## W3MoSe5S3 (P3m1) and the biaxial strain in the (0001) plane needed for a target density

At which biaxial strain in the (0001) plane does the density of W3MoSe5S3 (P3m1) reach 8.514 g/cm³, within 0.030 g/cm³? Calculations with PBE+D3(BJ) in VASP answer this. Each candidate setting must come from this list: -3.6, -2.4, -1.2 and 0 %.

The search opens at 0 % with a result of 8.345 g/cm³. The value so far is too low. Since stretching a crystal usually lowers its density, the next run moves to -1.2 %, which gives 8.512 g/cm³. This result lies close enough to the target of 8.514 g/cm³, and the search ends after two runs.